Which strain along [1-100] under uniaxial stress gives ZrHfSe2S2 (P-3m1) a density of 5.89 g/cm³, to within 0.01 g/cm³? We find out by calculating with PBE+D3(BJ) in GPAW. The runs are limited to 0, +1, +2 and +3 %, and nothing in between.

Running first at 0 %, we get 5.93 g/cm³. Right now we are too high. Here the physics helps: stretching a crystal usually lowers its density. That points us to +1 %, which gives 5.89 g/cm³. This one lands close enough to 5.89 g/cm³, inside the tolerance, and the search ends.